A screen of crystals that contain lutetium for a target band gap

The target is a band gap of 2.992 eV, within 0.200 eV. The candidates are 10 crystals that contain lutetium. One candidate at a time is calculated with PBEsol in GPAW 26.7.0. Before these calculations, all structures were relaxed with LDA.

The mean atomic mass of each candidate is already known. The table lists it.

| candidate | structure | mean atomic mass (u) |
|---|---|---|
| LuAl2GaO6 | R3 | 39.47 |
| LaLu2YO6 | P-3m1 | 67.38 |
| LuAlO3 | R32 | 49.99 |
| CsLuCuO3 | Imm2 | 69.90 |
| LuScO3 | P3m1 | 53.58 |
| Lu2ScGaO6 | P-6m2 | 56.06 |
| Lu2ScGaSe6 | P-6m2 | 93.84 |
| LaLu3B | Pm-3m | 134.93 |
| Lu2ScGaS6 | P-6m2 | 65.70 |
| LuNbO4 | P-4m2 | 55.31 |

Earlier results for crystals that contain lutetium show a trend. Those with a higher mean atomic mass mostly have a smaller band gap. This guides the choice of candidate.

Candidate one is LuAlO3. The calculated value is 4.175 eV. The value is too high. The search moves to a higher mean atomic mass. For LaLu2YO6, with 67.38 u, the result is 3.158 eV. This is the crystal sought. The search stops after two runs.